## Target density for GaIn3S4 (Cm): search over biaxial strain in the (100) plane

At which biaxial strain in the (100) plane does the density of GaIn3S4 (Cm) reach 4.44 g/cm³, within 0.01 g/cm³? We answer this with PET-OMat-S+D3(BJ) calculations in UPET 0.3.1. Runs are possible only at -2, -1, 0, +1 and +2 %, so the answer is limited to these settings.

A first run at 0 % yields 4.50 g/cm³. The current result is too high, and stretching a crystal usually lowers its density. The search accordingly continues with +2 % and obtains 4.37 g/cm³. Drawing a straight line through the last two points gives about +0.9 %. The nearest setting we can use, +1 %, yields 4.44 g/cm³. The result is close enough to 4.44 g/cm³, and no further runs are needed.